# Search over biaxial strain in the (001) plane for the density of Ba2HfPbO6 (P4/mmm)

Looking for the biaxial strain in the (001) plane that gives Ba2HfPbO6 (P4/mmm) a density of 7.83 g/cm³ (within 0.02 g/cm³). Using PBE in the unnamed code. We can compute at 0, +1, +2 and +3 % and at no other settings.

First calculation at 0 % gives 8.08 g/cm³. So far the value is too high. We know that stretching a crystal usually lowers its density. That points to +2 %, which gives 7.84 g/cm³. The result is within the tolerance. The search is finished after two runs.